The task in this exercise is to find the pressure that brings the density of Ge7Pb (P3m1) to 6.18 g/cm³, to within 0.02 g/cm³, using PET-OMAD-S as implemented in UPET 0.3.1. Calculations are available only at the following settings: 0, 1, 2, 3 and 4 GPa.

The first run, at 0 GPa, gives 5.97 g/cm³. The value so far is too low. Because pressure raises the density, the next setting should lie on the side this indicates, so we try 2 GPa. It gives 6.18 g/cm³. That value lies close enough to the target of 6.18 g/cm³, and the search stops after two runs.